# Finding the thickness of a film with (0001) faces that gives Na3Sb (P6_3/mmc) the band gap I want

Which thickness of a film with (0001) faces brings the band gap of Na3Sb (P6_3/mmc) to 0.519 eV, within 0.004 eV, can be answered with PBEsol calculations in VASP, and that is what was done here. Only 4.7, 9.5, 14.2 and 18.9 Å are available as settings for the runs.

A first calculation at 4.7 Å comes out at 0.602 eV. The first run used the setting at the very end of the range, and its result was too high, so the search continued with the settings on the only side left, beginning with 9.5 Å. It gave 0.600 eV. The change was in the right direction, though not enough of it, so the next run continues to 18.9 Å. The result is 0.519 eV. This is close enough to the target of 0.519 eV, and the search ends after three runs.